The mean nearest-neighbour distance of ZrMoN2 (P-6m2) depends on the thickness of a film with (11-20) faces. We seek the setting that gives 2.058 Å, within 0.003 Å, using calculations with PBE in VASP 6.6.1. Runs may be carried out at 4.5, 6, 7.5 and 9 Å, and at no other settings.

The calculation at 7.5 Å, our starting point, gives 2.110 Å. Because the value is too high and its dependence on the setting is not yet known, a second run follows at 6 Å. It gives 2.069 Å. The last step went in the right direction but not far enough, so we go further, to 4.5 Å. This gives 2.057 Å. The result is within the tolerance, so the target of 2.058 Å is met and no further runs are needed.

For reference, the table below lists every run described above, in the order in which it was made.

| thickness (Å) | mean nearest-neighbour distance (Å) |
|---|---|
| 7.5 | 2.110 |
| 6 | 2.069 |
| 4.5 | 2.057 |